This section looks for the pressure that brings the mean nearest-neighbour distance of LuYN2 (P-3m1) to 2.376 Å within 0.003 Å. Each run is a MACE-MPA-0 calculation in MACE. Runs can only be done at the following settings: 0, 4, 8, 12 and 16 GPa.

The first run, at 0 GPa, gives 2.413 Å. The result so far is too high. Since pressure usually brings the atoms closer together, the next run uses 8 GPa, which gives 2.376 Å. The result lies within the tolerance, which completes the search.